A target work function among single layers

This search runs through 11 single layers one by one. It stops at a work function of 7.2 eV, within 0.1 eV. All calculations use PBEsol in the unnamed code.

Earlier calculations give the mean nearest-neighbour distance of each candidate:

```
candidate,mean nearest-neighbour distance (Å)
ZrW2MoSe8,2.539
Zr2VWTe8,2.755
CoPd5Br2,2.643
CoPd5I2,2.678
CoPd5Cl2,2.568
FeNiO4,1.855
CoBrCl,2.430
PtMoS4,2.392
HfTiTe2SeS,2.593
MnFeCl4,2.452
ReSeS,2.419
```

The choice is guided by earlier results for single layers. There, a larger mean nearest-neighbour distance usually means a smaller work function. Candidate one is MnFeCl4. Result: 5.4 eV. Too low. FeNiO4, with a smaller mean nearest-neighbour distance of 1.855 Å, comes next. It yields 7.2 eV. This is the crystal that was looked for. The search took two runs.